Target: a density of 8.859 g/cm³, give or take 0.200 g/cm³. Candidates: 12 crystals that contain indium. Method: PBEsol in VASP, one crystal per run.

The mean atomic mass is known for all candidates. Here it is:

```
candidate     structure  mean atomic mass (u)
ZnIn2O4            Pnma                 51.29
Zn2InAgTe4        I-42m                107.98
InCuAu2            Pmmm                143.08
GaIn4Sb3AsP          Cm                100.02
Ga3InB2P6            C2                 44.29
Nb6InPt           P-4m2                108.42
AlGaIn2B2As6         Cm                 66.46
Al2GaIn5Sb8          Cm                104.49
NaInPI              R3m                 73.92
InCuSe2           P-4m2                 84.08
GdInFeO4           I4mm                 55.99
InPd2Ge          Pmn2_1                100.07
```

Earlier results on crystals that contain indium link the two properties. Where the mean atomic mass is higher, the density is mostly higher as well, and this guides which candidate to try. We start with GaIn4Sb3AsP, which gives 5.522 g/cm³. Since that is too low, we pick a crystal with a higher mean atomic mass, namely InCuAu2 at 143.08 u. It gives 14.326 g/cm³. A straight line through the last two results puts the target at a mean atomic mass of about 116.34 u. Of the candidates left, Nb6InPt comes nearest, at 108.42 u, and gives 10.296 g/cm³. The last two results, on a straight line, point to a mean atomic mass of about 96.06 u. InPd2Ge is closest with 100.07 u and gives 9.677 g/cm³. So this is where the search stops. Going by the results so far and the rule we used to pick candidates, the crystal we want should have a mean atomic mass between 100.02 u and 100.07 u. None of the untried candidates falls in that range. The closest we got was InPd2Ge's, at 9.677 g/cm³.